## Steering LaAlO3 (R-3c) towards a target mean nearest-neighbour distance through the biaxial strain in the (0001) plane

We set out to find which biaxial strain in the (0001) plane gives LaAlO3 (R-3c) a mean nearest-neighbour distance of 2.0411 Å, within 0.0008 Å, by calculating with PET-OMat-S in UPET. The calculations can only be run at a fixed set of settings, however: -0.5, 0, +0.5 and +1 %.

A first calculation at 0 % comes out at 2.0354 Å.

At this point the value is too low. It is well established that stretching a crystal usually moves its atoms apart, so +1 % is the sensible next step. It gives 2.0465 Å.

The linear estimate from the two latest runs is about +0.51 %. Running at +0.5 %, the nearest possible setting, gives 2.0409 Å.

That lies within the tolerance, and no further runs are needed.